### Search over share of Sb replaced by N for a chosen volume per atom in AlSb (zinc blende)

Question: at which share of Sb replaced by N does the volume per atom of AlSb (zinc blende) reach 29.9 Å³, within 0.9 Å³? Answered by calculations with PBEsol in VASP. Settings that can be run are limited to 0, 33.3, 66.7 and 100 %.

Run 1, at 33.3 %, gives 20.9 Å³.

The value is below the target, and the direction is not yet known. Second run at 0 % gives 29.3 Å³. That meets the target 29.9 Å³ within tolerance. Search stopped after two runs.